Task: among 9 crystals that contain phosphorus, find one with a bulk modulus of 58.95 GPa (tolerance 1.00 GPa). Method: SevenNet-0, in SevenNet, one candidate per run.

The table lists the formation energy of each candidate as obtained in earlier calculations.

| candidate | formation energy (eV/atom) |
|---|---|
| Ga5Sb2AsP2 (Cm) | −0.2642 |
| Ga7As2P3N2 (Cm) | −0.2401 |
| Al5GaAs3P3 (P31m) | −0.5354 |
| Mg2Ge2AsP3 (C2) | −0.3222 |
| Al3As2P (Imm2) | −0.5468 |
| TaNb5As2P4 (Imm2) | −0.8317 |
| Ga2AsP (R3m) | −0.3804 |
| Al4AsP3 (Cm) | −0.6109 |
| Rb2MoAsP (Immm) | −0.0480 |

In earlier results for crystals that contain phosphorus, the bulk modulus is mostly lower where the formation energy is higher. This is used to select among the candidates.

Starting with Ga5Sb2AsP2, the bulk modulus comes out as 53.90 GPa. Since the last result is too low, the next candidate has a lower formation energy: Mg2Ge2AsP3, at −0.3222 eV/atom, giving 58.81 GPa. The result matches the target 58.95 GPa, so this is the crystal looked for. The search stops after two runs.